We screen 11 crystals of four elements for an effective hole mass of 1.509 mₑ, with a tolerance of 0.060 mₑ. Each calculation uses r2SCAN in VASP and treats a single candidate. For each candidate, the band gap is known from previous calculations. These values are shown below.

| candidate | structure | band gap (eV) |
|---|---|---|
| GaIn5As3P3 | Cm | 0.6 |
| Ag3SeNO3 | R3c | 0.9 |
| SiGeS3O | P1 | 3.2 |
| Ga2Cu2Te3S | Pc | 0.4 |
| AlIn3As2P2 | P1 | 1.1 |
| Al3In3As5P | Cm | 1.2 |
| GaB2PN2 | P3m1 | 1.0 |
| Al4SbAs2P | P-42m | 1.0 |
| Pb4Te2SeS | Pmm2 | 0.7 |
| Li2TiSiO5 | P4/nmm | 3.8 |
| CsScNb2O7 | P4/mmm | 1.5 |

In earlier results for crystals of four elements, a larger band gap usually accompanies a larger effective hole mass. Candidates are chosen with this in mind. The first candidate is Ga2Cu2Te3S. Its effective hole mass comes out as 0.210 mₑ. This falls short of the target. The next candidate has a larger band gap. We choose SiGeS3O, with 3.2 eV, which yields 1.406 mₑ. We draw a straight line through the last two results. It places the target near a band gap of 3.4 eV. The nearest remaining candidate, Li2TiSiO5 at 3.8 eV, gives 1.521 mₑ. This lies within the tolerance, so this crystal is the one looked for.